The aim is to find, among 11 crystals that contain germanium, one with a minimum direct gap of 3.4 eV, give or take 0.1 eV. Candidates are calculated one by one with PBE0 in PySCF 2.15.1. For the record, PBE was used to relax the crystal structures before these values were calculated. The table below gives the known mean atomic mass of each candidate.

| candidate | mean atomic mass (u) |
|---|---|
| GeSn (wurtzite) | 95.7 |
| HfGeO4 (Cmmm) | 52.5 |
| CdGePN (P3m1) | 57.5 |
| GeSnO4 (Cmmm) | 42.6 |
| SiGe (Pnma) | 50.4 |
| SiGe5 (P3m1) | 65.2 |
| GePb3S4 (P4/mmm) | 102.8 |
| TiGeO4 (Cmmm) | 30.7 |
| SiGeSn2 (R3m) | 84.5 |
| Si2Ge (P3m1) | 42.9 |
| Si4Ge3Sn (Cm) | 56.1 |

In earlier results for crystals that contain germanium, a smaller minimum direct gap mostly came with a higher mean atomic mass, so the mean atomic mass serves as a guide. For the first candidate, Si4Ge3Sn, the calculated minimum direct gap is 1.5 eV. Too low, so the next pick has a lower mean atomic mass. That is TiGeO4, at 30.7 u, and it comes out at 3.4 eV. This crystal meets the target, so the search is done.